Runs with PBEsol in VASP are made on 13 crystals that contain gallium, one candidate at a time, to find one with a formation energy of −0.0989 eV/atom to within 0.0100 eV/atom.

Values of mean nearest-neighbour distance already calculated for the candidates:

| candidate | structure | mean nearest-neighbour distance (Å) |
|---|---|---|
| VGaCu2Se4 | I-4 | 2.394 |
| Al3GaTe4 | I-42m | 2.805 |
| Ga8As4P3N | R3m | 2.263 |
| GaIn6As6P | R3m | 2.583 |
| GaIn3P4 | Amm2 | 2.453 |
| GaAlSb2 | C222 | 2.805 |
| AlGa4SbAs4 | I-4m2 | 2.482 |
| Ga2InP3 | C222_1 | 2.388 |
| Al2GaInSb3As | Pm | 2.586 |
| Ga5In2Sb5P2 | Cm | 2.535 |
| Al6Ga4InBSb12 | Cm | 2.582 |
| Al3Ga2Sb5 | C2 | 2.655 |
| Ga3InSb4 | P-43m | 2.680 |

Previous results suggest that, for crystals that contain gallium, the formation energy is mostly higher where the mean nearest-neighbour distance is larger. Candidates are picked with this in mind.

1. A first run on Ga2InP3 returns a formation energy of −0.3241 eV/atom.
2. As the result is below the target, the next candidate should have a larger mean nearest-neighbour distance. Ga3InSb4, at 2.680 Å, comes out at −0.0966 eV/atom.

That matches the target of −0.0989 eV/atom. Search closed after two runs.